Search over biaxial strain in the (001) plane for a target in-plane stress of BaSrTi2O6 (P4mm)

The in-plane stress of BaSrTi2O6 (P4mm) was to be brought to 4.258 GPa, within 0.400 GPa, by choice of the biaxial strain in the (001) plane. The runs used PBE in the unnamed code. Only the settings -1.6, -0.8, +0.8 and +1.6 % were available for the runs.

At -1.6 %, the first run gave -3.796 GPa. The result up to this point was too low, and more stretching needs more tensile stress. The search therefore went on with +0.8 %, which gave 2.106 GPa. The last two runs, joined by a straight line, met the target near +1.68 %. The next run used +1.6 %, as near as was available, and gave 4.182 GPa. That met the target of 4.258 GPa within the tolerance, so the search stopped.